We seek, among 10 crystals that contain selenium, one with a mean nearest-neighbour distance of 2.644 Å (tolerance 0.020 Å). Candidates are calculated one by one with LDA in VASP 6.6.1.

For every candidate the mean atomic mass is known in advance:

| candidate | structure | mean atomic mass (u) |
|---|---|---|
| CeSeO | half-Heusler | 78.4 |
| YAgSe2 | P3m1 | 88.7 |
| Sb4Te3Se3 | Cm | 110.7 |
| AgSe | Cccm | 93.4 |
| Li3PSe4 | I-42m | 46.0 |
| Se3S | Im-3m | 67.2 |
| CaY4CdSe8 | F-43m | 81.4 |
| Cr2FeSe4 | C2/m | 68.0 |
| Al2Ga2Se3S | P3m1 | 57.8 |
| GaIn3Te2Se2 | P3m1 | 103.4 |

Earlier results for crystals that contain selenium show that those with a higher mean atomic mass mostly have a larger mean nearest-neighbour distance. This guides the choice.

The calculation for Al2Ga2Se3S, taken first, gives 2.399 Å. Below target, so the next candidate has a higher mean atomic mass. This is YAgSe2, at 88.7 u, giving 2.614 Å. From the last two results, a straight line places the target at about 93.0 u in mean atomic mass. We take AgSe (93.4 u) and obtain 2.532 Å. AgSe does not follow the rule of thumb: its result lies further from the target. Other factors besides the mean atomic mass matter, and we continue. Since the value falls short of the target, we choose a higher mean atomic mass: GaIn3Te2Se2 (103.4 u), which gives 2.644 Å. That matches the target within the tolerance, and the search is complete after four runs.